# Finding the strain along [010] under uniaxial stress that gives CoNiPdSi6 (Imm2) a chosen transverse strain

The transverse strain of CoNiPdSi6 (Imm2) is to be brought to -0.6 %, within 0.1 %, by a suitable choice of strain along [010] under uniaxial stress. The calculations use r2SCAN in VASP. The choice is limited to -1.6, -0.8, +0.8 and +1.6 %, since these are the only settings at which runs can be made.

A first run is made at -0.8 %. It gives 0.3 %. It is known that a crystal that is stretched in one direction usually shrinks across it. As the value obtained so far is too high, the search moves to +0.8 %, and the result there is -0.3 %. A linear estimate from the last two results places the target near +1.60 %, so the next run is at +1.6 %, the closest setting. It gives -0.6 %. This is close enough to the target to fall within the tolerance, and the search finishes with three runs.

The table below lists every run described above, in the order in which it was made.

```
strain (%),transverse strain (%)
-0.8,0.3
0.8,-0.3
1.6,-0.6
```